Using MS2 in VASP 6.6.1, I searched 9 crystals that contain nitrogen for a band gap of 1.2 eV, within 0.1 eV, one calculation at a time. The atomic positions and cells had been relaxed with PBE before I ran these calculations. Each candidate's mean atomic mass was available before the search:

| candidate | structure | mean atomic mass (u) |
|---|---|---|
| WMoN2 | P3m1 | 77.0 |
| TaWCN | Pmm2 | 97.7 |
| AlN | wurtzite | 20.5 |
| ScHfN2F | P-6m2 | 54.1 |
| NbWCN | Pmm2 | 75.7 |
| Hf3Si3N8 | Pm | 52.3 |
| Zr3Si3N8 | Pm | 33.6 |
| Ti3Si3N8 | Pm | 24.3 |
| Si2GeSn3N8 | Pm | 42.6 |

Earlier results for crystals that contain nitrogen show that those with a higher mean atomic mass mostly have a smaller band gap, and I used this to guide my choice.

I began with ScHfN2F and got 0.0 eV. The value is too low, so the next candidate has a lower mean atomic mass: Zr3Si3N8, at 33.6 u, giving 2.1 eV. A straight line through the last two results puts the target at a mean atomic mass of about 42.4 u. Of the remaining candidates, Si2GeSn3N8 comes nearest (42.6 u), and it gives 1.2 eV. That meets the target of 1.2 eV, so this crystal is the one.